Finding a crystal with a chosen effective electron mass among crystals that contain germanium

The aim is to find which of 13 crystals that contain germanium has an effective electron mass of 0.606 mₑ to within 0.030 mₑ. Candidates are taken one at a time and calculated with r2SCAN in GPAW.

From earlier calculations, the band gap of each candidate is already known. The values are listed below.

```
candidate      structure  band gap (eV)
HfSi2GeO8             P3          5.272
ZnAg2GeS4          I-42m          0.980
Ag2GePbTe4          Ama2          0.821
HfTiGe2O6          Fm-3m          2.029
NaAgGeS3            P2_1          1.846
SiGeO4                P1          5.064
Ge2SnS6               C2          2.000
SiGeN2O             P2_1          4.517
Si5Ge3Sn2             Cm          0.299
K2GeF6             Fm-3m          7.260
Sc4HfSi2GeO14         Cm          4.952
ZrHfGe2O8            I-4          4.698
HfSiGeSnO8          Cmm2          2.872
```

Earlier results suggest a useful rule for crystals that contain germanium: those with a larger band gap mostly have a larger effective electron mass. The search followed this rule.

We start with K2GeF6, which gives 0.660 mₑ.

The result is above the target. We therefore pick HfSi2GeO8, whose band gap is smaller at 5.272 eV, and obtain 0.612 mₑ.

This crystal is the one the search was after. Finding it took two runs in total.